Picking a crystal by estimated Vickers hardness from among crystals that contain indium

Our goal is to find, among 13 crystals that contain indium, a crystal with an estimated Vickers hardness of 3.64 GPa, to within 0.06 GPa. The estimated Vickers hardness is calculated with MACE-MPA-0 in MACE, one candidate at a time. From earlier calculations, we already know the formation energy of each candidate:

```
candidate	structure	formation energy (eV/atom)
In2AsP	F-43m	-0.23
Ga2In3Sb4As	R3m	-0.12
In3SbAsP	Cm	-0.19
GaIn3Sb4	Pmm2	-0.13
AlGaIn2As4	P-42m	-0.31
In3SbP2	I-4m2	-0.17
AlGa3InSbAs4	Cm	-0.29
Ga3InN4	Cm	-0.35
In4Sb2AsP	Cm	-0.14
Al8In2Sb4AsP5	Cm	-0.33
Al3InSb4	Pmm2	-0.15
Ga3InSb3P	Pm	-0.16
GaInSb2	R3m	-0.13
```

To choose the next candidate, we lean on earlier results for crystals that contain indium, which show that those with a higher formation energy mostly have a lower estimated Vickers hardness.

The first candidate is GaIn3Sb4, which gives 2.93 GPa.

This is below the target. The next crystal is Al3InSb4, whose formation energy of −0.15 eV/atom is lower. It gives 3.40 GPa.

The linear estimate from the last two results is a formation energy of about −0.16 eV/atom. We take Ga3InSb3P (−0.16 eV/atom), the closest one left, and get 3.62 GPa.

So this crystal is the one we wanted, and we are done.